# Search of crystals that contain carbon for a set value of effective hole mass

An effective hole mass of 0.414 mₑ, to within 0.040 mₑ, is sought among 14 crystals that contain carbon. Each candidate in turn is calculated with WC in GPAW 26.7.0.

The table below gives the band gap of each candidate, taken from earlier calculations.

| candidate | band gap (eV) |
|---|---|
| NaCNO (R3m) | 4.5 |
| SiC (wurtzite) | 2.2 |
| MgBeC (half-Heusler) | 0.9 |
| Al2TeC (I-42d) | 0.6 |
| CO2 (P4_12_12) | 6.6 |
| Cu2CN2 (I4/mmm) | 0.3 |
| Si5SnC6 (P31m) | 2.3 |
| ZrSiC2 (R3m) | 1.0 |
| Al2CO (I-42d) | 1.8 |
| Si5PbC6 (P31m) | 2.1 |
| ZrSi5C6 (P31m) | 1.2 |
| Mg2C (antifluorite) | 0.7 |
| SiC (zinc blende) | 1.3 |
| Be2C (antifluorite) | 1.1 |

For crystals that contain carbon, previous results indicate that the band gap and the effective hole mass tend to rise together, a larger band gap mostly accompanying a larger effective hole mass. The next candidate is chosen with this in mind.

The first calculation, for Mg2C, yields 0.339 mₑ. Since the result falls short of the target, MgBeC is chosen next for its larger band gap of 0.9 eV. Its value is 0.411 mₑ. MgBeC meets the target with 0.411 mₑ.